**Locating a chosen substitution energy among arsenic-doped crystals that contain sulfur**

The search concerns 11 arsenic-doped crystals that contain sulfur, and the goal is a substitution energy of 1.139 eV, within 0.060 eV. With SevenNet-0+D3(BJ) in SevenNet, the candidates are calculated one at a time.

Values of the distance to the site's neighbours, known from earlier calculations, are available for all candidates and are gathered below.

| candidate | crystal structure | defect | mean distance to neighbours (Å) |
|---|---|---|---|
| ZrHf2Se4S2 | Cm | As-doped, cell of 27 atoms | 2.6897 |
| ZrSnS4 | P2/m | As-doped, cell of 24 atoms | 2.7280 |
| WSeS | P3m1 | As-doped, cell of 36 atoms | 2.5404 |
| SnS2 | P6_3mc | As-doped, cell of 24 atoms | 2.6637 |
| ZrHf2Se3S3 | P3m1 | As-doped, cell of 36 atoms | 2.6998 |
| Sb4Se3S3 | Pm | As-doped, cell of 40 atoms | 2.7249 |
| Cd2SeS | Pm | As-doped, cell of 32 atoms | 2.5780 |
| WMoTe2S2 | P3m1 | As-doped, cell of 36 atoms | 2.5411 |
| W3MoSe3S5 | P3m1 | As-doped, cell of 36 atoms | 2.5355 |
| Mo4TeSe4S3 | Pm | As-doped, cell of 24 atoms | 2.5440 |
| IrS2 | Pnma | As-doped, cell of 48 atoms | 2.4128 |

In the search that follows, one guide is the trend seen earlier for arsenic-doped crystals that contain sulfur: where the distance to the site's neighbours is larger, the substitution energy is mostly higher as well.

We begin with As-doped ZrSnS4, which gives 1.761 eV. Being too high, the value points to a smaller distance to the site's neighbours. Accordingly, As-doped SnS2 (2.6637 Å) is calculated next, giving 1.172 eV. The calculation for As-doped SnS2 gives 1.172 eV, which meets the target. In all, two runs were needed.